### Target maximum zone-centre phonon frequency without LO shift of ZnCdO2 (P3m1) reached through the biaxial strain in the (0001) plane

The aim is a maximum zone-centre phonon frequency without LO shift of 491 cm⁻¹ for ZnCdO2 (P3m1), within 1 cm⁻¹. The biaxial strain in the (0001) plane required is searched for with PBE in VASP. Calculations are available for 0, +0.75, +1.5 and +2.25 % only.

A first run at +1.5 % gives 496 cm⁻¹. As the result is too high and its dependence on the setting is not yet known, 0 % is tried as a second point. It yields 508 cm⁻¹. The target is estimated at about +2.12 % by a straight line through the last two points. A run at +2.25 %, the nearest available setting, gives 491 cm⁻¹. This result lies within the tolerance, so no further runs are made.